# Selection of films that contain cobalt by density of states near the Fermi level

Among 14 films that contain cobalt, one with a density of states near the Fermi level of 0.96 states/eV per atom, within 0.04 states/eV per atom, was sought. Candidates were calculated one after another with PBE, using Quantum ESPRESSO 7.5.

The mean nearest-neighbour distance of each candidate, known from earlier calculations, was as follows.

| candidate | crystal structure | film | mean nearest-neighbour distance (Å) |
|---|---|---|---|
| CoPdAs(010) | Pnma | 5.5 Å | 2.385 |
| Al2CoCu(110) | Cmme | 8.5 Å | 2.452 |
| CoCuAu(0001) | – | 13 Å, Au at the surface | 2.520 |
| CoWP(010) | Pnma | 7.5 Å | 2.292 |
| Al2CoRh(110) | P4/mmm | 6.2 Å | 2.487 |
| YCoC2(010) | Amm2 | 11.3 Å | 1.805 |
| Fe3CoNi(0001) | – | 8 Å, Ni at the surface | 2.383 |
| AlCo2Ru2(001) | – | 7 Å, Co at the surface | 2.534 |
| CoNiRu(11-20) | P3m1 | 5.2 Å | 2.416 |
| VCoP2(11-20) | P6_3/mmc | 4.9 Å | 2.226 |
| CoRh(10-10) | R-3m | 5.3 Å | 2.497 |
| CoPdO2(11-20) | R-3m | 7.2 Å | 1.903 |
| CoNiCuIr(110) | Pmm2 | 6.4 Å | 2.526 |
| CoNiIrSi6(100) | I4mm | 3.9 Å | 2.320 |

The choice of candidates followed earlier results for films that contain cobalt, in which a larger mean nearest-neighbour distance mostly came with a higher density of states near the Fermi level. For the first candidate, CoPdO2(11-20), the result was 0.54 states/eV per atom. The value lay below the target, so CoWP(010), with a larger mean nearest-neighbour distance (2.292 Å), followed. It gave 0.99 states/eV per atom. The result for CoWP(010), 0.99 states/eV per atom, met the target, so no further candidates were calculated.